How to pick, from crystals that contain oxygen, a crystal with a chosen density

Using PBEsol in VASP 6.6.1, we calculate the density of one candidate at a time, looking among 14 crystals that contain oxygen for one that gives 3.46 g/cm³ within 0.20 g/cm³. For every candidate, the mean atomic mass is already known. The table lists it.

```
candidate      structure  mean atomic mass (u)
TlCuO2             P-4m2                    75
VPO3                 R3m                    26
Mg6Zn4CdHgO12         P1                    38
Hf2NbO6            P-3m1                    61
V2MoSnO8            Immm                    37
Mg3Hf2O7          Cmc2_1                    45
Na2TaMn3O8          R-3m                    37
GdGaO3               R3c                    55
KHf2BiO6           Fm-3m                    70
HfSnO4            P2_1/c                    60
Ru3WO8               R-3                    51
CaLaAlO4            I4mm                    39
CaHfPb2O6           P4mm                    73
AlAuO2               R3m                    64
```

When we look at earlier results for crystals that contain oxygen, a higher mean atomic mass tends to go with a higher density. That gives us a sensible way to choose. The first candidate is Ru3WO8, and its density comes out as 8.88 g/cm³. To bring the value down toward the target, we try V2MoSnO8, with a lower mean atomic mass of 37 u. The result is 5.72 g/cm³. From a linear estimate through the last two points, the target lay near a mean atomic mass of 27 u. The nearest candidate left was VPO3, with 26 u. Its result was 3.47 g/cm³. This lies within the tolerance, so the search ends with this crystal.